Goal: a mean nearest-neighbour distance of 2.344 Å for AlP (zinc blende), within 0.002 Å, by adjusting the thickness of a film with (110) faces. Calculations: PBEsol, Quantum ESPRESSO. I have 3.9, 7.7, 11.6 and 15.5 Å to choose from when setting up runs, and nothing in between.

I started at 3.9 Å, which gives 2.292 Å. Since the starting setting was already an extreme one and the result was too low, I could only move in one direction. The next run, with 11.6 Å, gives 2.343 Å. That is within the tolerance, so the search ends here.